Target: density of 3.60 g/cm³, tolerance 0.20 g/cm³. Candidates: 12 crystals that contain zirconium. Method: PET-OMAD-S. Program: UPET. Calculations are made one candidate at a time.

The mean atomic mass of each candidate is already known and is listed below.

| candidate | structure | mean atomic mass (u) |
|---|---|---|
| ZrBe5 | P6/mmm | 22.7 |
| NaZrTiBiO6 | Cm | 46.7 |
| ZrTi2PdSi4 | Pm | 50.7 |
| ZrSi4GeN8 | F-43m | 27.7 |
| ZrHf2Nb2N5 | I4mm | 70.4 |
| Zr2Ru3MoSi3 | Amm2 | 74.0 |
| ZrPt3 | Cu3Au type | 169.1 |
| Zr2TiN3 | Immm | 45.4 |
| LiZr2Sb3 | P-4m2 | 92.4 |
| ZrTiSi2 | P2_1/m | 48.8 |
| Zr2Hf2CN3 | R3m | 74.2 |
| ZrHfSi2 | Pmmm | 81.5 |

The choice is guided by earlier results for crystals that contain zirconium: in these, the density is mostly higher where the mean atomic mass is higher. Run 1, ZrTi2PdSi4: 5.54 g/cm³. Since the value exceeds the target, the search moves to a lower mean atomic mass. ZrSi4GeN8, at 27.7 u, gives 4.87 g/cm³. Above target. Selecting a lower mean atomic mass: ZrBe5, mean atomic mass 22.7 u, result 3.68 g/cm³. The result agrees with the target of 3.60 g/cm³ within the tolerance. This crystal is therefore the one sought, found after three runs.